Which biaxial strain in the (0001) plane yields a density of 4.56 g/cm³ (within 0.01 g/cm³) for SiSn (P6_3mc)? We answer with PBEsol calculations in the unnamed plane-wave code. The set of possible settings consists of -1.5, -1, -0.5 and 0 % and nothing in between.

We start at 0 % and obtain 4.53 g/cm³.

We know that stretching a crystal usually lowers its density. With the current value too low, this points to −1 %, which yields 4.60 g/cm³.

The last two runs, joined by a straight line, reach the target near −0.43 %. The run at −0.5 %, the nearest setting, returns 4.56 g/cm³.

This matches the target 4.56 g/cm³ within the tolerance, so no further run is needed. The search uses three runs.